The task is to find a crystal with an ionisation energy of 4.73 eV, within 0.10 eV, among 8 films that contain yttrium. Calculations run one by one with HSE06@PBE in GPAW. The crystal structures were relaxed beforehand with PBE. The following table gives the band gap of each candidate. All values come from earlier calculations.

```
candidate        crystal structure                    film  band gap (eV)
Y2Si2SO6(110)                    –  11 Å, S at the surface           5.42
Y2Si2O7(110)                     –  11 Å, O at the surface           5.85
KNaY2F8(11-20)                   –  8 Å, Na at the surface           8.53
YN(001)                  rock salt                   9.8 Å           1.40
YNbO4(110)                    C2/c                   9.6 Å           5.42
YBiO3(11-20)                  P3m1                   3.8 Å           4.68
Y2SO2(11-20)                 P-3m1                   5.7 Å           3.23
LaLu2YO6(11-20)                  –   8 Å, Y at the surface           4.18
```

Known trend for films that contain yttrium: band gap and ionisation energy mostly rise together. The choice of candidates follows this.

Starting candidate: YBiO3(11-20), with 6.46 eV. The value is too high, so the search moves to a smaller band gap. YN(001) has 1.40 eV, and its result is 3.91 eV. The two latest results on a straight line point to a band gap near 2.45 eV. Of the remaining crystals, Y2SO2(11-20) is closest, with 3.23 eV. It gives 5.02 eV. Search ended without a match. From the results so far and the search rule, the wanted crystal should have a band gap between 1.40 eV and 3.23 eV. No untried candidate has a band gap in that range. Closest result: Y2SO2(11-20), at 5.02 eV.